Strain along [010] under uniaxial stress required for a target band gap in GeSnO4 (Cmmm)

The aim was a band gap of 0.825 eV for GeSnO4 (Cmmm), with a tolerance of 0.008 eV, reached by varying the strain along [010] under uniaxial stress. All runs were done in FLEUR at the LDA level. Before these calculations, all structures had been relaxed with PBEsol. Runs were available for -1.2, 0, +1.2 and +2.4 %, and only for these.

Starting at −1.2 %, the calculation returned 0.980 eV. The first run used a setting at one end of the range and gave a value that was too high. The search therefore moved to the only side left and tried 0 %, which gave 0.926 eV.

Taking a straight line through the previous two runs, the target lay at about +2.2 %. +2.4 % was the nearest setting available and gave 0.822 eV. Since this met the target within the tolerance, the search was complete after three runs.